### AgPt2IrMo4 (Pmm2): the biaxial strain in the (001) plane that gives a chosen volume per atom

At which biaxial strain in the (001) plane does the volume per atom of AgPt2IrMo4 (Pmm2) reach 15.777 Å³, within 0.020 Å³? Calculations with PBE in VASP 6.6.1 answer this. Calculations can be done at -0.75, 0, +0.75 and +1.5 % and at no other setting.

Starting at -0.75 %, the result is 15.338 Å³. It is known that stretching a crystal usually gives it more volume. With the current value too low, the search continues at 0 %, which yields 15.482 Å³.

A linear estimate from the last two runs puts the target at about +1.54 %. The nearest available setting, +1.5 %, gives 15.781 Å³. The run at +1.5 % gives 15.781 Å³, which meets the target. The search took three runs.